Which of the crystals that contain germanium has the wanted volume per atom

The task is to find, among 14 crystals that contain germanium, one with a volume per atom of 24.5 Å³, give or take 0.5 Å³. Each candidate is calculated in turn with PBEsol in the unnamed code.

For every candidate, the mean atomic mass is already known:

| candidate | structure | mean atomic mass (u) |
|---|---|---|
| ZrHfGe2O8 | I-4m2 | 45.2 |
| MoGe | WC type | 84.3 |
| Si3GeN4O2 | P1 | 24.5 |
| Ca3GeP | Pm-3m | 44.8 |
| GePb2C | Pmn2_1 | 124.8 |
| TiNbSiGe | Cmm2 | 60.4 |
| Ge2SiN4 | R3m | 32.8 |
| Ti2TaSi4Ge2 | C222 | 59.4 |
| CoPdGe2 | Pmc2_1 | 77.7 |
| Ca2GeO4 | P6_3mc | 31.0 |
| MgGeBiN | P3m1 | 80.0 |
| Si3GeSn | R3m | 55.1 |
| Al2GeC | P6_3/mmc | 34.7 |
| HfTiSi2Ge2 | F222 | 71.3 |

Past calculations on crystals that contain germanium point to a trend. A higher mean atomic mass mostly comes with a larger volume per atom. This guides the choice of candidates.

The search opens with Ca2GeO4. Its volume per atom is 14.7 Å³. That is too low, so the next candidate should have a higher mean atomic mass. The choice is MgGeBiN, whose mean atomic mass is 80.0 u. It gives 21.5 Å³. The result falls short. We turn to a crystal with a higher mean atomic mass: MoGe, at 84.3 u. Its result is 15.5 Å³. With MoGe, the value went the wrong way. The mean atomic mass clearly does not tell the whole story. We continue. With the result too low, the next pick was GePb2C, whose mean atomic mass was higher at 124.8 u. It gave 24.3 Å³. That makes this crystal the answer. It took four runs to find it.